Using PBE in Quantum ESPRESSO 7.5, I searched for the biaxial strain in the (100) plane at which ZrSiO4 (I4_1/amd) has a volume per atom of 11.417 Å³, within 0.040 Å³. As for the grid, it covers -1.5, 0, +1.5 and +3 % and nothing in between, since no other settings could be run.

I began at 0 % and got 11.197 Å³. Given that stretching a crystal usually gives it more volume and that the result is too low, +1.5 % is next. That run returned 11.443 Å³. Close enough: the result is within tolerance, and two runs were needed in total. Exactly 11.417 Å³ would fall at about +1.34 %, interpolated between the runs.